At which pressure does the minimum direct gap of CaHfAl2O6 (R32) reach 4.05 eV, within 0.01 eV? PBEsol calculations in SIESTA answer this. Only 0, 3, 6, 9 and 12 GPa are available as settings for the runs.

The run at 3 GPa comes first and returns 3.94 eV. Since one run cannot tell which way raises the value, the next run is at 9 GPa, giving 4.01 eV.

The linear estimate from the last two runs is about 12.4 GPa, so the next run is at 12 GPa, the closest available setting: 4.05 eV. That meets the target 4.05 eV within the tolerance. Search complete after three runs.

Table of the runs described above, in the order made:

| pressure (GPa) | minimum direct gap (eV) |
|---|---|
| 3 | 3.94 |
| 9 | 4.01 |
| 12 | 4.05 |